The task is to find one of 14 films with (100) faces whose work function is 4.9 eV, within 0.1 eV. The work function is obtained from calculations with PBE in VASP, made for a single candidate at a time.

Previous calculations have already established the mean nearest-neighbour distance of the candidates, and these values are listed here.

| candidate | crystal structure | film | mean nearest-neighbour distance (Å) |
|---|---|---|---|
| CaTiBePb2(100) | P4/nmm | 4.5 Å | 2.72 |
| VCo2NiSi2(100) | Pmn2_1 | 3.6 Å | 2.21 |
| TaWSi4(100) | Cmmm | 6.9 Å | 2.58 |
| CrO2(100) | P4_2/mnm | 11.1 Å | 1.86 |
| Hf4CN(100) | Cmmm | 11.4 Å | 2.24 |
| ScNi2Si2(100) | I4/mmm | 7.6 Å | 2.36 |
| Ir2SiGe(100) | P2_1 | 4.8 Å | 2.47 |
| TaCrO4(100) | Cmmm | 6.5 Å | 1.89 |
| ZrNiP2(100) | P4/nmm | 7.2 Å | 2.39 |
| MoSO(100) | Cmmm | 13.8 Å | 2.08 |
| GaIn2As2N(100) | I-4m2 | 6.0 Å | 2.35 |
| LiAuO(100) | I4/mmm | 4.6 Å | 1.94 |
| HfNb2C3(100) | C2/m | 9.6 Å | 2.18 |
| ZnAl4Cu(100) | I422 | 9.3 Å | 2.52 |

Earlier results for films with (100) faces show that those with a larger mean nearest-neighbour distance mostly have a smaller work function. This guides the choice among the candidates.

We begin with VCo2NiSi2(100), for which the calculation gives 4.6 eV.

The value is below the target, and the next candidate is therefore HfNb2C3(100), whose mean nearest-neighbour distance of 2.18 Å is smaller. Its result is 3.7 eV.

With HfNb2C3(100) the result moves away from the target rather than towards it. The mean nearest-neighbour distance is thus not all that matters, though it still guides the further search. Since the result falls short of the target, we turn to a smaller mean nearest-neighbour distance and take CrO2(100), with 1.86 Å, which gives 6.1 eV.

A linear estimate through the last two points gives a mean nearest-neighbour distance of about 2.02 Å for the target. The remaining candidate closest to this is MoSO(100), with 2.08 Å, and the calculation gives 4.9 eV.

With this value inside the tolerance, the crystal in question has been found.